Exercise: at which biaxial strain in the (001) plane does the strain normal to the plane of GaIn3P4 (Cm) reach -0.51 %, within 0.10 %? We answer this with PET-OMat-S calculations in UPET. Consider only -1.5, -0.75, +0.75 and +1.5 %, since runs at any other setting are not possible here.

We begin at -1.5 % and obtain 1.14 %. The current result is too high. It is known that a crystal that is stretched in a plane usually gets thinner across it. The search therefore moves to +0.75 %, which gives -0.58 %. This lies within the tolerance, and the search ends. The exact value -0.51 % corresponds, by interpolation between runs, to about +0.658 %.